The aim is to find the biaxial strain in the (001) plane at which the mean nearest-neighbour distance of YAl2 (cubic Laves) reaches 2.917 Å within 0.002 Å. Each run uses PW91 in GPAW. Only the settings -1, -0.5, 0, +0.5 and +1 % are available for calculation.

At 0 %, the first run yields 2.944 Å. The last result was too high. The relevant physical fact is that stretching a crystal usually moves its atoms apart. Accordingly, -1 % was chosen next. This run gave 2.916 Å. This result matches the target of 2.917 Å within the tolerance. The search ends here, after two runs. Interpolation between the runs puts exactly 2.917 Å at about -0.964 %.